Here, 11 films with (110) faces that contain oxygen are candidates for an ionisation energy of 2.6 eV, with a tolerance of 0.1 eV. Their ionisation energies are calculated singly with LDA, run in Quantum ESPRESSO, until one fits. The table below lists the candidates together with their mean nearest-neighbour distance, as obtained in earlier calculations.

```
candidate,crystal structure,film,mean nearest-neighbour distance (Å)
In2Si2O7(110),C2/m,5.1 Å,1.7072
CsKO(110),half-Heusler,9.3 Å,2.5925
Si4SeO7(110),–,"12 Å, Se at the surface",1.6455
Cu3AgO2(110),Cmce,8.7 Å,1.8778
NbBO4(110),I4_1/amd,8.7 Å,1.5551
TiO2(110),P4_2/mnm,12.9 Å,1.8535
MgO(110),–,"8 Å, Mg at the surface",1.9076
HfSiO4(110),I4_1/amd,6.9 Å,1.7085
Si4SO7(110),–,"12 Å, S at the surface",1.6338
SiO2(110),rutile,14.7 Å,1.7294
Ta2O5(110),Cmmm,11.0 Å,1.8966
```

For films with (110) faces that contain oxygen, earlier work suggests a general tendency: where the mean nearest-neighbour distance is larger, the ionisation energy is mostly lower. The search makes use of this.

1. For HfSiO4(110), the first crystal examined, the result is 8.1 eV.
2. The result exceeds the target, and the search turns to a larger mean nearest-neighbour distance. The choice is CsKO(110), at 2.5925 Å, which yields 2.5 eV.

This is the crystal the search was meant to find, and it took two runs to reach it.